For ZrTa2C3 (P-3m1), we search for the strain along [0001] under uniaxial stress that brings the minimum optical phonon frequency to 103.8 cm⁻¹. A result within 0.5 cm⁻¹ counts as a match. The method is PET-OMAD-S, and the program is UPET 0.3.1. The runs are limited to 0, +0.8, +1.6 and +2.4 %.

We begin with a run at 0 %. It gives 110.1 cm⁻¹.

The search started at one end of the range, and the result was too high. That leaves only the settings on one side. I chose +1.6 % for the next run. The result was 103.8 cm⁻¹. This is within the tolerance of the target, so the search ends.